We look for the pressure at which Sr2HfTiO6 (P4/mmm) has a density of 6.64 g/cm³, within 0.02 g/cm³. All runs use PBEsol in Quantum ESPRESSO. At present, runs can be done only at 0, 3, 6 and 12 GPa.

Run 1 at 0 GPa gives 6.45 g/cm³.

So far the result is too low, and pressure raises the density. The search therefore moves to 6 GPa, giving 6.65 g/cm³.

With 6.65 g/cm³ at 6 GPa, the target is met after two runs.